We search 11 crystals of three elements for one with a density of 4.68 g/cm³. A deviation of up to 0.30 g/cm³ is accepted. Each candidate is calculated in turn with PBEsol in Quantum ESPRESSO 7.5.

Before the search, the mean atomic mass is known for all candidates. Here are the values.

| candidate | structure | mean atomic mass (u) |
|---|---|---|
| GeSnC2 | P-4m2 | 54 |
| Si6Ge5C | C2 | 45 |
| GaCuO2 | R-3m | 41 |
| CuAg5Sn2 | Pmm2 | 105 |
| Pb2TeS | Pmm2 | 144 |
| Si6SnC | R3m | 37 |
| Co2NiPt | P4mm | 93 |
| WMoO6 | Fm-3m | 47 |
| BaPtO3 | P6_3mc | 76 |
| VZn2Au | P4/mmm | 95 |
| B2AsN | R3m | 28 |

We use a rule from earlier results for crystals of three elements. In these crystals, the density mostly rises with the mean atomic mass. So a higher mean atomic mass points to a higher density. The first crystal tried is Pb2TeS. The result is 7.84 g/cm³. The result is too high. The search moves to a lower mean atomic mass. The next candidate is CuAg5Sn2, at 105 u. It yields 10.05 g/cm³. CuAg5Sn2 did not bring the value closer to the target. The rule of thumb fails in this case. So the mean atomic mass does not settle everything. We go on with the search. Since the result is too high, the next candidate has a lower mean atomic mass. It is GaCuO2, whose mean atomic mass is 41 u. The calculation gives 6.29 g/cm³. This is above the target. A lower mean atomic mass should help. B2AsN has a mean atomic mass of 28 u, and its result is 4.73 g/cm³. The value meets the target of 4.68 g/cm³. The search ends with this crystal.